# Finding the pressure that gives Mn3RhN (Pm-3m) a target maximum zone-centre phonon frequency without LO shift

This search asks at which pressure the maximum zone-centre phonon frequency without LO shift of Mn3RhN (Pm-3m) reaches 610.17 cm⁻¹, within 3.00 cm⁻¹. PBE+rVV10L calculations in VASP 6.6.1 answer it. For this question, the data set offers runs at 0, 3, 6 and 12 GPa and nowhere else.

The first run, at 0 GPa, gives 593.60 cm⁻¹.
The search opens at the extreme setting, and the result falls short of the target. Settings on one side are all that is left, and the next run, at 3 GPa, yields 608.41 cm⁻¹.
The result is close enough to the target, and no further run is needed.